Finding the share of Zn replaced by Hg that gives ZnSe (wurtzite) the right volume per atom

To settle which share of Zn replaced by Hg yields a volume per atom of 26.971 Å³ for ZnSe (wurtzite), within 0.300 Å³, a series of PBEsol calculations was run in the unnamed code. Because runs can only be performed at 0, 25, 50, 75 and 100 %, the question comes down to choosing among these settings.

To begin with, a run at 0 % gives 22.366 Å³. Since the opening run was already at an extreme setting and fell short, the search could only move in one direction from there. It turned next to 50 %, which yields 25.431 Å³. On a linear estimate, the target lies at about 75 %. The nearest setting that can be used is 75 %, and it gives 27.090 Å³. That is within the tolerance, so the search ends there, after three runs.